Searching crystals of space group R-3m for a target effective electron mass

Goal: among 13 crystals of space group R-3m, one with an effective electron mass of 0.55 mₑ, within 0.02 mₑ. Candidates run one by one with LAK in VASP. All structures had been relaxed with PBE before these calculations. Each candidate already has a calculated band gap, listed below.

```
candidate,band gap (eV)
HgPb3Se4,0.7
ScInN2,2.5
Zr3Hf2O10,4.0
Sn4Bi3SbO14,2.7
SnSiO4,3.3
Si3Ge3N8,2.6
YbZnS2,3.0
Sc2Ga2InN5,1.7
Sn4BiSb3O14,2.5
Mg3Zn2O5,3.1
MgPb3Se4,1.0
BaMgSe2,2.4
Sc3AlN4,0.9
```

For crystals of space group R-3m, earlier results link a larger band gap mostly to a larger effective electron mass, which guides the next choice.

Run 1 is Sc2Ga2InN5, with effective electron mass at 0.42 mₑ. The value lies below the target, and a candidate with a larger band gap is taken: BaMgSe2 (2.4 eV), which gives 0.45 mₑ. The result is too low, so Sn4Bi3SbO14 follows, its band gap larger at 2.7 eV. Result 0.41 mₑ. With Sn4Bi3SbO14 the result moved away from the target. So band gap is not all that counts, and the search continues. Since the value is below the target, the next candidate has a larger band gap: SnSiO4 at 3.3 eV, giving 0.55 mₑ. It is within tolerance, so this is the crystal sought.